This search asks which of 10 crystals that contain barium has a band gap of 0.867 eV to within 0.200 eV. Candidates are calculated one by one with PBE, using GPAW. The structures used here come from an earlier relaxation with PBEsol.

The mean atomic mass is already known for every candidate and is listed below.

```
candidate   structure  mean atomic mass (u)
BaAl2Ga2       I4/mmm                 66.15
BaGaBCl2O3     P6_3/m                 42.09
BaSrZrTiO6        I-4                 46.00
BaZrHfPbO6       Pmmm                 71.02
BaSrHfSnO6      F-43m                 61.81
BaSnO2         P2_1/c                 72.01
BaSnP2O8         C2/m                 37.16
BaIn2AgRh        I4mm                115.55
BaSrHf2O6        Cmmm                 67.79
BaAg2S2         P-3m1                 83.44
```

In earlier results for crystals that contain barium, a higher mean atomic mass usually came with a smaller band gap. The search makes use of this. The search begins with BaSnP2O8. Its calculated band gap is 3.861 eV. We need a lower value, so we choose BaSnO2 with its higher mean atomic mass of 72.01 u. It gives 1.498 eV. Linear estimation from the last two results points to a mean atomic mass of about 81.32 u. Next is BaAg2S2, closest at 83.44 u, giving 0.931 eV. So this is the crystal that matches the target of 0.867 eV, and the search ends.